The lattice parameter a of FeSi (P2_13) should come to 4.4184 Å, within 0.0006 Å. The share of Si replaced by P that achieves this is sought with PBEsol in GPAW. At 0, 6.25, 12.5 and 25 % a run is possible, and at no other setting.

Run one: 25 %, giving 4.4145 Å. Already at an end of the range, the first run gave a value that is too low. That leaves settings on one side only. Next is 12.5 %, which gives 4.4168 Å. A straight line through the last two runs reaches the target near 3.8 %. The nearest available setting is 6.25 %, which gives 4.4198 Å. Between 6.25 % and 12.5 %, two neighbouring settings, the result passes 4.4184 Å. Neither is close enough. 6.25 % is nearest, with 4.4198 Å. By a straight line, the target would be reached at about 9.2 %.